At which pressure does the band gap of MgZnO2 (P-4m2) reach 2.62 eV, to within 0.02 eV? Calculations with r2SCAN+D3(BJ) in the unnamed code answer this. Calculations are limited to 0, 5, 10 and 15 GPa.

At 0 GPa, the first calculation gives 2.56 eV. 10 GPa comes next and gives 2.77 eV. The opening run, made at the end of the range, came out too low, which left only one direction to search. A straight line through the last two runs reaches the target at about 2.9 GPa. The nearest available setting, 5 GPa, gives 2.67 eV. Closest result: 5 GPa, at 2.67 eV. It is still outside the tolerance. The target of 2.62 eV falls between the results for the neighbouring settings 0 GPa and 5 GPa, and a straight line between them reaches it at about 2.7 GPa. No setting fits.